## Finding the pressure that gives CoNiPt2Si4 (Pm) the lattice parameter c I want

To find the pressure at which CoNiPt2Si4 (Pm) has a lattice parameter c of 5.8653 Å (within 0.0030 Å), I ran a series of rev-vdW-DF2 calculations with CP2K. Only 0, 1.5, 3 and 6 GPa are available as settings for the runs.

The search begins at 0 GPa, which gives 5.8804 Å. At this point the result is too high. We know that pressure usually shortens the lattice parameters, so the search moves to 3 GPa, and that run gives 5.8486 Å. A straight line through the last two runs reaches the target at about 1.4 GPa. The nearest available setting is 1.5 GPa, which gives 5.8643 Å. This is close enough to the target of 5.8653 Å, and the search ends after three runs.

Here is the full list of runs, in the same order as I went through them above.

```
pressure (GPa)   c (Å)
0               5.8804
3               5.8486
1.5             5.8643
```